### Pressure as a means of adjusting the lattice parameter a of Sb (R-3m)

Calculations with PBEsol in the unnamed plane-wave code were used to find the pressure at which Sb (R-3m) has a lattice parameter a of 4.3132 Å, within 0.0020 Å. Calculations are available only at 0, 0.5, 1 and 2 GPa.

A first calculation at 0 GPa yielded 4.3224 Å.

So far the result is too high. It is known that pressure usually shortens the lattice parameters. The search therefore moves to 1 GPa. There the value is 4.3023 Å.

From the last two runs, a linear estimate puts the target at about 0.46 GPa. The run at the nearest setting, 0.5 GPa, yielded 4.3120 Å.

This run, at 0.5 GPa, gave 4.3120 Å and met the target. In total, the search took three runs.